**Tuning the energy above the undeformed crystal of BaZrO3 (cubic perovskite) by uniaxial strain along z**

We determine the uniaxial strain along z at which the energy above the undeformed crystal of BaZrO3 (cubic perovskite) reaches 4.9 meV/atom, within 0.6 meV/atom, using PBEsol calculations in the unnamed code. Calculations are available only at +0.6, +1.2, +1.8, +2.4 and +3 %.

The calculation at +0.6 %, the starting point, gives 0.5 meV/atom. The value so far is too low. Since the energy rises as the crystal is deformed further, the next run used +1.8 %, which gave 4.5 meV/atom. The result meets the target of 4.9 meV/atom within the tolerance, ending the search after two runs.